The aim is to find, among 8 crystals of space group Pnma, one with a band gap of 3.55 eV, within 0.10 eV. We calculate the band gap for one candidate at a time with G0W0@r2SCAN in VASP. The structures used here come from an earlier relaxation with r2SCAN. For each candidate, the mean atomic mass is already available:

<table>
<tr><th>candidate</th><th>mean atomic mass (u)</th></tr>
<tr><td>TlPbI3</td><td>158.5</td></tr>
<tr><td>HfO2</td><td>70.2</td></tr>
<tr><td>SrGaBO4</td><td>33.2</td></tr>
<tr><td>CuSbS2</td><td>62.4</td></tr>
<tr><td>BaGaBO4</td><td>40.3</td></tr>
<tr><td>TlPbCl3</td><td>103.6</td></tr>
<tr><td>GaPbBO4</td><td>50.2</td></tr>
<tr><td>TlPbBr3</td><td>130.3</td></tr>
</table>

Since earlier results for crystals of space group Pnma show a higher mean atomic mass mostly going with a smaller band gap, the search follows that pattern when choosing candidates.

1. We start with TlPbI3, which gives 3.27 eV.
2. The result is below the target, so the next candidate should have a lower mean atomic mass. TlPbBr3, with 130.3 u, comes out at 3.50 eV.

So this is the crystal we were looking for.